Biaxial strain in the (10-10) plane as a means of setting the strain normal to the plane of SrGaSiH (P3m1)

At what biaxial strain in the (10-10) plane does the strain normal to the plane of SrGaSiH (P3m1) reach 1.104 %, within 0.100 %? We answer this with HSE06 calculations in VASP 6.6.1. Runs are limited to -2.4, -1.2, +1.2 and +2.4 %, and no intermediate settings are available.

A first calculation is made at -1.2 % and gives 0.512 %. So far the value is too low. It is known that a crystal that is stretched in a plane usually gets thinner across it. The search therefore moves to -2.4 %, which gives 1.039 %. This agrees with the target of 1.104 % within the tolerance, and the search ends after two runs.